Problem: at which pressure does the minimum direct gap of Ca2ZrHfS6 (R3) reach 1.474 eV, within 0.007 eV? We answer this with calculations using PBE in Quantum ESPRESSO. The calculations are limited to the settings 0, 2, 4 and 8 GPa.

We begin at 0 GPa. The result is 1.608 eV.

The first setting lies at the end of the range. Its value is too high. So the search continues on the one side that is left, with 2 GPa. This gives 1.575 eV.

The linear estimate is 8.1 GPa. Of the available settings, 8 GPa is nearest. It yields 1.470 eV.

This is within the tolerance. The search ends here.

All runs from this exercise are collected in the following table. The order is the order of calculation.

```
pressure (GPa),minimum direct gap (eV)
0,1.608
2,1.575
8,1.470
```